# Determination of the strain along [100] under uniaxial stress at which SiO2 (rutile) attains a target volume per atom

To locate the strain along [100] under uniaxial stress giving a volume per atom of 7.98 Å³ (within 0.01 Å³) for SiO2 (rutile), a series of PBE calculations was run in VASP. The grid of settings comprised -1.6, -0.8, 0, +0.8 and +1.6 % only.

A first calculation was made at 0 % and gave 8.05 Å³. The run so far had given a value that was too high. The next setting, -1.6 %, was taken on the side indicated because stretching a crystal usually gives it more volume. It yielded 7.98 Å³. The result met the target of 7.98 Å³ within the tolerance, so no further runs were made.